The question was what share of Ti replaced by Sc brings the shear modulus of TiB2 (P6/mmm) to 247.1 GPa, give or take 3.0 GPa. I searched for the answer with PET-OMAD-S in UPET 0.3.1. Of all the settings, only 0, 33.3, 66.7 and 100 % are open to me for runs.

I started at 100 % and got 181.2 GPa. The value from my first run was too low, and that run had used the last setting available in that direction. That left one side only, so I tried 66.7 % and got 201.0 GPa. The last step went the right way but not far enough, so I went on to 0 %. It gave 248.4 GPa. This meets the target of 247.1 GPa within the tolerance, and I ended the search after three runs.

The table below collects the runs described above, in the order in which I made them.

| share replaced (%) | shear modulus (GPa) |
|---|---|
| 100 | 181.2 |
| 66.7 | 201.0 |
| 0 | 248.4 |